## Tuning the mean nearest-neighbour distance of ZrZnN2 (P3m1) through the thickness of a film with (11-20) faces

The aim of this part of the work was to locate the thickness of a film with (11-20) faces for which the mean nearest-neighbour distance of ZrZnN2 (P3m1) equals 1.932 Å within a tolerance of 0.002 Å. The calculations were carried out with PET-MAD-S 1.6 in UPET. Since runs are possible only at 4.9, 6.5, 8.2 and 9.8 Å, the answer is restricted to these values.

Starting at 9.8 Å, we obtain 1.968 Å. With the first run at the edge of the range giving too high a value, the search could continue in one direction only, and the run at 6.5 Å then gave 1.940 Å. The last step moved the value in the right direction but not far enough, so we continued to 4.9 Å, which gives 1.932 Å. This is close enough to the target of 1.932 Å to fall within the tolerance, which ended the search.